Finding the strain along [0001] under uniaxial stress that sets the mean nearest-neighbour distance of Mg5In (P-62m)

We look for the strain along [0001] under uniaxial stress at which Mg5In (P-62m) has a mean nearest-neighbour distance of 3.1481 Å, within 0.0020 Å. The runs use PBE in VASP. The available settings are -1.5, -0.75, 0, +0.75 and +1.5 %. No other settings can be run.

At 0 %, the first run gives 3.1729 Å. So far the result is too high. We know that stretching a crystal usually moves its atoms apart. This points to −0.75 %, which gives 3.1599 Å. A straight line through the last two points gives about −1.43 %. The nearest available setting is −1.5 %. It yields 3.1467 Å. The run at −1.5 % gives 3.1467 Å, which meets the target of 3.1481 Å. In all, three runs were needed.

Here are all the runs, in the order they were carried out.

```
strain (%)  mean nearest-neighbour distance (Å)
0                                        3.1729
−0.75                                    3.1599
−1.5                                     3.1467
```